**Which of the crystals of three elements has the wanted band gap?**

We have 9 crystals of three elements. We look for one with a band gap of 3.6 eV, within 0.2 eV. Each candidate is calculated separately with PBEsol0, using VASP. The structures used here come from an earlier relaxation with HSE06.

We start from the mean atomic mass, which is known for all candidates:

\begin{tabular}{lrr}
\hline
candidate & structure & mean atomic mass (u) \\
\hline
CsCaI3 & Cmcm & 110.74 \\
LiTaO3 & R3c & 47.18 \\
ZrSiS4 & I4\_1/amd & 41.26 \\
Si2N2O & Cmc2\_1 & 20.04 \\
Pb2TeS & R-3m & 143.51 \\
CsBaI3 & Cmcm & 130.19 \\
Pb2SeS & R-3m & 131.36 \\
CsSnI3 & Cmcm & 126.46 \\
CsPbI3 & Cmcm & 144.16 \\
\hline
\end{tabular}

Earlier results for crystals of three elements show that those with a higher mean atomic mass mostly have a smaller band gap. We use this to choose the next candidate. Start with CsCaI3. Its band gap is 5.2 eV. The value exceeds the target. Next is CsPbI3, with a higher mean atomic mass, namely 144.16 u. The calculation gives 3.7 eV. So this is the crystal we wanted. The search took two runs.